Using r2SCAN in VASP, we look for a crystal with a mean nearest-neighbour distance of 2.35 Å, within 0.02 Å, among 10 crystals of space group R3m that contain nitrogen. The candidates are calculated one by one. The following table gives the known mean atomic mass for each candidate.

```
candidate   mean atomic mass (u)
B5SbP2N2                   26.58
ZrMoCN                     53.30
Sc4GaN5                    31.96
Al3InSb3N                  71.88
YSc2Al2N5                  30.28
GaB4N5                     18.30
HfTiCN                     63.09
Ti3VC2N2                   30.82
Zr2Ti2CN3                  41.53
Ga3In2As4N                 75.25
```

Earlier results for crystals of space group R3m that contain nitrogen show that those with a higher mean atomic mass mostly have a larger mean nearest-neighbour distance. We use this to guide the choice.

1. First we calculate Al3InSb3N and obtain 2.28 Å.
2. Too low. Next is Ga3In2As4N, whose mean atomic mass is higher, at 75.25 u. Its result is 2.34 Å.

We have found it: Ga3In2As4N, with 2.34 Å, after two runs.